This section identifies which of 10 crystals of space group Pmn2_1 has a density of 2.7 g/cm³, within 0.2 g/cm³. We calculated candidates one by one with PBEsol in VASP 6.6.1. The table lists the mean atomic mass of each candidate, which was already known.

| candidate | mean atomic mass (u) |
|---|---|
| ZnNiAs2Te2 | 88.2 |
| MgCd2S3 | 57.6 |
| Ga3As2P | 65.0 |
| VNiAs2 | 64.9 |
| HfTaCN | 96.4 |
| Al2AsP | 40.0 |
| ZrCoSi2 | 51.6 |
| Li3VO4 | 17.0 |
| GaHO2 | 25.7 |
| AlBP2 | 24.9 |

Earlier results for crystals of space group Pmn2_1 show that those with a higher mean atomic mass mostly have a higher density. We used this to guide the choice. ZnNiAs2Te2 was calculated first. It gives 6.0 g/cm³. To lower the result, we chose VNiAs2, whose mean atomic mass is lower (64.9 u). This gives 7.5 g/cm³. With VNiAs2, the value moved away from the target. The mean atomic mass is therefore not all that matters, and we continued the search. To lower the result, we chose GaHO2, whose mean atomic mass is lower (25.7 u). This gives 5.4 g/cm³. The result exceeds the target. Li3VO4, with its lower mean atomic mass of 17.0 u, gives 2.7 g/cm³. The result is within the tolerance, so the search ends with this crystal after four runs.